### Matching a desired maximum zone-centre phonon frequency without LO shift within crystals that contain titanium

Calculations with PBE in CP2K 2026.2 were performed for one candidate at a time, in order to identify among 10 crystals that contain titanium one whose maximum zone-centre phonon frequency without LO shift is 260 cm⁻¹, within 10 cm⁻¹. For all candidates, the mean atomic mass is known in advance, as listed below.

| candidate | structure | mean atomic mass (u) |
|---|---|---|
| LaTiSO2 | P4/mmm | 50.2 |
| TiTaW2 | Pmmm | 149.1 |
| TiC | rock salt | 29.9 |
| TiTaSi2 | Pmmm | 71.2 |
| TiPtGe | half-Heusler | 105.2 |
| HfTi3Si2Ge2 | Pm | 65.4 |
| TiTaSi2 | P-6m2 | 71.2 |
| Sr2TiPbO6 | P4/mmm | 52.6 |
| Ti2InS4I | P4/mmm | 58.2 |
| TiMo2 | I4/mmm | 79.9 |

Among crystals that contain titanium, a higher mean atomic mass has been found in earlier results to go mostly with a lower maximum zone-centre phonon frequency without LO shift, and the choice of candidates was guided accordingly. The first candidate is HfTi3Si2Ge2, whose maximum zone-centre phonon frequency without LO shift was calculated as 382 cm⁻¹. This result is too high, so a candidate with a higher mean atomic mass was taken next: TiMo2, with a mean atomic mass of 79.9 u. It gave 257 cm⁻¹. Since the result corresponds to the target of 260 cm⁻¹, this crystal was taken as the one sought.